We are given 13 crystals of space group R3m that contain arsenic and wish to find one whose longitudinal speed of sound lies within 0.09 km/s of 6.02 km/s. The longitudinal speed of sound is computed for a single candidate at a time, with SevenNet-l3i5 in SevenNet. For every candidate the mean atomic mass is known beforehand, as listed here.

| candidate | mean atomic mass (u) |
|---|---|
| Ga7As5N2 | 63.6 |
| B4SbAs5 | 54.0 |
| In5SbAs3P | 95.2 |
| Al3InSb3As | 79.5 |
| B5SbAs4 | 47.5 |
| In4BiAsP2 | 100.6 |
| Ga5SbAs3P | 72.6 |
| Ga2In2SbAs3 | 89.5 |
| Ga4Sb2AsP | 78.5 |
| Al4Sb2AsP | 57.2 |
| B5As4P | 38.5 |
| Ga2In3AsP4 | 68.3 |
| Al5SbAs3P | 51.2 |

Earlier results for crystals of space group R3m that contain arsenic show that those with a higher mean atomic mass mostly have a lower longitudinal speed of sound. We use this to guide the choice.

For the first candidate, Al4Sb2AsP, we obtain a longitudinal speed of sound of 4.99 km/s.

To bring the value up, we move to B5As4P, whose mean atomic mass of 38.5 u is lower. Its result is 6.75 km/s.

The straight line through the last pair of results reaches the target at a mean atomic mass of about 46.3 u. We therefore take B5SbAs4, whose mean atomic mass is 47.5 u, and find 6.03 km/s.

That matches the target of 6.02 km/s, so this crystal is the one sought.